At which strain along [010] under uniaxial stress does the mean nearest-neighbour distance of TiVO4 (Cm) reach 1.8444 Å, within 0.0004 Å? We answer this with MACE-MPA-0 calculations in MACE 0.3.16. Runs are restricted to 0, +1, +2 and +3 %, and no other settings can be requested.

A first run at +2 % yields 1.8474 Å. The value so far is too high. Since stretching a crystal usually moves its atoms apart, the next setting is +1 %, which gives 1.8444 Å. This matches the target of 1.8444 Å within tolerance. The search stops after two runs.